I looked for a lattice parameter a of 5.8063 Å, within 0.0700 Å, among 12 crystals with the fluorite structure. Each candidate was calculated in turn, using PBE in VASP 6.6.1. Each candidate's mean atomic mass was already available:

| candidate | mean atomic mass (u) |
|---|---|
| SnTe2 | 124.6 |
| GaB2 | 30.4 |
| MgH2 | 8.8 |
| AgPd2 | 106.9 |
| CoSi2 | 38.4 |
| GeSe2 | 76.9 |
| GeCl2 | 47.8 |
| SbC2 | 48.6 |
| PbO2 | 79.7 |
| SiSn2 | 88.5 |
| BeS2 | 24.4 |
| SnAs2 | 89.5 |

Earlier results for crystals with the fluorite structure show that those with a higher mean atomic mass mostly have a larger lattice parameter a. I used that to pick the next candidate.

I started with SiSn2, which gave 6.8591 Å.

The value was too high, so the next candidate needed a lower mean atomic mass. GaB2 has 30.4 u. Its result was 5.0978 Å.

A straight line through the two latest results hits the target at a mean atomic mass of about 53.8 u. The best match left is SbC2, at 48.6 u, and it gave 5.4568 Å.

From the last two results, a linear estimate suggests a mean atomic mass of about 66.3 u. So I ran GeSe2, whose mean atomic mass of 76.9 u is closest. That gave 6.6398 Å.

The search came up empty after four runs. For a target of 5.8063 Å, the results and the search rule say the mean atomic mass should lie between 48.6 u and 76.9 u. No untried candidate does. SbC2 was the closest, at 5.4568 Å.